At which strain along [0001] under uniaxial stress does the transverse strain of Ti2NbN3 (P-3m1) reach −0.441 %, within 0.050 %? We answer this with PET-OMat-S calculations in UPET. Only the settings -1.5, -0.75, +0.75 and +1.5 % are available for runs.

We start at −1.5 % and obtain 0.533 %. So far the result is too high. We know that a crystal that is stretched in one direction usually shrinks across it. This points to −0.75 % as the next setting, which gives 0.253 %.

The step helped but was too small. At +0.75 % the result is −0.281 %. Fitting a straight line to the last two results puts the target near +1.20 %. The run at +1.5 %, the nearest setting, gives −0.530 %. Between the neighbouring settings +0.75 % and +1.5 % the result passes the target of −0.441 %, yet neither falls within the tolerance. The closer one is +1.5 %, at −0.530 %. By linear interpolation the target would be reached at about +1.23 %.